Question: at which strain along [001] under uniaxial stress does the Fermi velocity of ZrTiN2 (P4/mmm) reach 7.027 ×10⁵ m/s, within 0.010 ×10⁵ m/s? Calculations with PBE in VASP answer it. Runs are possible only at -0.5, 0, +0.5 and +1 %.

The first run, at 0 %, gives 6.998 ×10⁵ m/s. This is below the target. With a single run the direction is unclear, so -0.5 % is tried next: 7.052 ×10⁵ m/s. The results for -0.5 % and 0 % lie on either side of the target 7.027 ×10⁵ m/s, but neither is within tolerance. The closest is -0.5 % at 7.052 ×10⁵ m/s. A straight line between the two results reaches the target at about -0.27 %.